**Determination of the biaxial strain in the (110) plane at which ScSb (rock salt) attains a given volume per atom**

Calculations with PBEsol in the unnamed plane-wave code are used to determine the biaxial strain in the (110) plane at which the volume per atom of ScSb (rock salt) equals 24.44 Å³, within 0.03 Å³. The settings at which a calculation may be performed are restricted to -1, -0.5, 0, +0.5 and +1 %.

First, the calculation is carried out at +0.5 %. The result is 24.58 Å³. It is known that stretching a crystal usually gives it more volume. With the current value too high, the setting is therefore moved to -0.5 %, and 24.29 Å³ is obtained. A straight-line estimate from the last two runs gives approximately +0.02 %. The nearest possible setting, 0 %, is taken, and a value of 24.44 Å³ results. The required value, 24.44 Å³, is reproduced within the tolerance, and the search is concluded.